### Finding the right pressure for the Fermi velocity of InTlSeS (P4/mmm)

For InTlSeS (P4/mmm), we want a Fermi velocity of 7.33 ×10⁵ m/s (within 0.02 ×10⁵ m/s) and ask which pressure gives it. Calculations with WC in FLEUR were used to find out. Before these calculations, the crystal structures had been relaxed with PBE. Only the settings 0, 0.5, 1 and 2 GPa were possible for the runs.

At 0 GPa, the result is 7.25 ×10⁵ m/s.

The value from the first run, at the extreme setting, was too low. With only one direction left to go, we moved on to 0.5 GPa. This run gave 7.33 ×10⁵ m/s.

That is within the tolerance, so the search stops here.